InSe (R3m): setting the band gap by share of Se replaced by S

This entry tracks a search over share of Se replaced by S for InSe (R3m). The target is a band gap of 0.78 eV within 0.02 eV, and each run uses r2SCAN+rVV10 in the unnamed code. Runs can be done at 0, 25, 50, 75 and 100 % only.

Starting point 25 % yields 0.83 eV. Above target so far. To find out which way to go, the next run is at 0 % and gives 0.77 eV. Close enough to 0.78 eV. Done after two runs. Exactly 0.78 eV would correspond to about 4.2 %, interpolated between runs.